## Finding the biaxial strain in the (0001) plane that gives AlBAsN (R3m) a desired density

The question addressed here is at which biaxial strain in the (0001) plane the density of AlBAsN (R3m) reaches 4.247 g/cm³, within 0.010 g/cm³, and it is answered by revPBE calculations in VASP. Calculations are available only at -3, -2, -1 and 0 %, so the answer can be given only in terms of these settings.

The search begins at 0 %, where the calculation yields 4.107 g/cm³.

The value obtained so far is too low, and since stretching a crystal usually lowers its density, the next run was placed at -2 %, which gave 4.253 g/cm³.

This falls within the tolerance around the target of 4.247 g/cm³, so the search closes after two runs.

By interpolation between the runs, a value of exactly 4.247 g/cm³ corresponds to a setting of about -1.92 %.